At which pressure does the lattice parameter b of Ta2Nb3N5 (C2/m) come to 3.0257 Å, within 0.0020 Å? Calculations with r2SCAN in the unnamed plane-wave code are used to answer this. Calculations are available only at the following settings: 0, 4, 8, 12 and 16 GPa.

At 0 GPa, the first run yields 3.0637 Å. It is known that pressure usually shortens the lattice parameters. With the current value too high, the next run therefore uses 4 GPa and returns 3.0527 Å. A straight line through the last two runs reaches the target at about 13.8 GPa. The nearest available setting is 12 GPa, which gives 3.0342 Å. On a straight line through the two latest runs, the target falls at about 15.7 GPa. At 16 GPa, the nearest setting, the value is 3.0252 Å. As this falls within the tolerance, the search is complete.